# Target band gap for SiO2 (P3_121): search over thickness of a film with (0001) faces

The aim is to find the thickness of a film with (0001) faces at which the band gap of SiO2 (P3_121) reaches 3.74 eV, within 0.01 eV. This is determined by calculations with PBE in SIESTA. Calculations are available only at the following settings: 5.5, 9.1, 12.7 and 16.4 Å.

The first run, at 12.7 Å, gives 3.71 eV.
Being too low, and with the direction not yet known from one run, the result calls for a second run at 16.4 Å. This gives 3.74 eV.
This meets the target within the tolerance. In total, two runs were needed.